The question in this part is which of 12 crystals with the wurtzite structure has a band gap of 7.7 eV, within 0.1 eV, where the band gap is calculated for one candidate at a time with PW91 in GPAW. These calculations start from crystal structures which had been relaxed with PBEsol beforehand.

Since the mean atomic mass is already available for every candidate, it is given in the following table.

<table>
<tr><th>candidate</th><th>mean atomic mass (u)</th></tr>
<tr><td>ZnS</td><td>49</td></tr>
<tr><td>ZnO</td><td>41</td></tr>
<tr><td>MgTe</td><td>76</td></tr>
<tr><td>MgSe</td><td>52</td></tr>
<tr><td>AlSb</td><td>74</td></tr>
<tr><td>MgO</td><td>20</td></tr>
<tr><td>MgS</td><td>28</td></tr>
<tr><td>BeO</td><td>13</td></tr>
<tr><td>SiC</td><td>20</td></tr>
<tr><td>InN</td><td>64</td></tr>
<tr><td>InSb</td><td>118</td></tr>
<tr><td>CdS</td><td>72</td></tr>
</table>

Among crystals with the wurtzite structure, previous results suggest that when the mean atomic mass is higher, the band gap is mostly smaller, so this relation was used to select candidates.

1. Starting with InSb, the band gap comes out as 0.0 eV.
2. Since the result is too low, I chose a crystal with a lower mean atomic mass next, namely BeO (13 u), and it gives 7.7 eV.

This meets the target of 7.7 eV within the tolerance, so the search ends with this crystal after two runs.